This page tracks a search: what share of Se replaced by S brings the mean nearest-neighbour distance of MoSe2 (single layer) to 2.49 Å, to within 0.01 Å? The calculations use Stillinger-Weber in LAMMPS 22 Jul 2025. Only 0, 16.7, 50, 83.3 and 100 % are available as settings for the runs.

Our first run uses 83.3 % and returns 2.40 Å. Since the value is too low and one point gives no direction, we add a run at 100 %, which yields 2.38 Å. Since that step goes the wrong way, we try 50 %, on the other side, which gives 2.44 Å. We keep going the same way and try 0 %, which gives 2.53 Å. A straight line through the last two points meets the target at roughly 22 %. At 16.7 %, the nearest setting, we get 2.47 Å. The search ends without a match. The neighbouring settings 0 % and 16.7 % bracket 2.49 Å, yet both results miss the tolerance. 16.7 % comes closest at 2.47 Å, and linear interpolation between the two puts the target at about 11 %.